### Screening crystals that contain nickel for a target mean nearest-neighbour distance

The aim here is to find which of 12 crystals that contain nickel has a mean nearest-neighbour distance of 2.331 Å within 0.010 Å, calculating the mean nearest-neighbour distance with vdW-DF-C09 in SIESTA 5.4.2 for one candidate at a time.

Each candidate's mean atomic mass, available before the search, appears in the table below.

| candidate | structure | mean atomic mass (u) |
|---|---|---|
| TiInNi2 | Heusler | 70.0 |
| NiTe | NiAs type | 93.1 |
| NiCu2 | fluorite | 61.9 |
| Ti2Ni | antifluorite | 51.5 |
| Ni2PtRu2Si10 | R3m | 53.0 |
| NiPt | WC type | 126.9 |
| AlNi | CsCl type | 42.8 |
| TiNi2Sn | Heusler | 71.0 |
| Ni4Si3Ge | R3 | 49.0 |
| NiSnS3 | R3m | 54.7 |
| Al6Ni2CuPt3 | Cmmm | 77.3 |
| TiAlNi2 | Heusler | 48.1 |

Since earlier results for crystals that contain nickel mostly pair a higher mean atomic mass with a larger mean nearest-neighbour distance, candidates were chosen with this in mind.

1. NiPt is taken first, and its mean nearest-neighbour distance comes to 2.614 Å.
2. Since the result lies above the target, the next candidate has a lower mean atomic mass. It is NiCu2, at 61.9 u, and it gives 2.337 Å.

NiCu2 meets the target with 2.337 Å, close to 2.331 Å, after two runs in all.